Using the unnamed code with PBEsol, I determine at which share of O replaced by N the distance to the site's neighbours of Mg2SiO4 (P-3m1) is 1.7383 Å, to within 0.0002 Å. The set of settings I can compute is fixed to 0, 3.12, 6.25 and 12.5 %, and no other setting can be checked.

I start at 6.25 %. The result is 1.7378 Å. Too low so far. Since a single point does not tell me the direction, I run at 0 % as well and obtain 1.6632 Å. The last step went the wrong way, so I go to 12.5 %, on the other side. It gives 1.7384 Å. That meets the target of 1.7383 Å within the tolerance, and the search ends after three runs.